The aim is to find the strain along [110] under uniaxial stress that brings the volume per atom of Co2NiSi6 (I4/mmm) to 12.67 Å³, with a tolerance of 0.01 Å³. Runs were done with PET-OMAD-S in UPET 0.3.1. Apart from -2, -1, 0, +1 and +2 %, no settings are accessible to the runs.

The first run, at 0 %, gives 12.59 Å³.

The value so far is too low. Since stretching a crystal usually gives it more volume, the next run uses +1 %, which gives 12.63 Å³.

From a straight line through the two most recent results, the target should be met near +2.0 %. The run was made at +2 %, the nearest possible setting, giving 12.67 Å³.

The target of 12.67 Å³ is thus met within tolerance, and the search stops here.